### Value of the biaxial strain in the (10-10) plane for a chosen strain normal to the plane in Sc2AlGaO6 (P-6m2)

Which biaxial strain in the (10-10) plane gives Sc2AlGaO6 (P-6m2) a strain normal to the plane of −0.7 %, within 0.1 %? Runs with PBEsol in VASP settle the question. Calculations are available only at the following settings: -1.5, -0.75, +0.75 and +1.5 %.

At −1.5 %, the first run yields 1.4 %.

It is known that a crystal that is stretched in a plane usually gets thinner across it. As the value is too high, the search moves to +0.75 % and obtains −0.7 %. With this value inside the tolerance, the search is complete after two runs.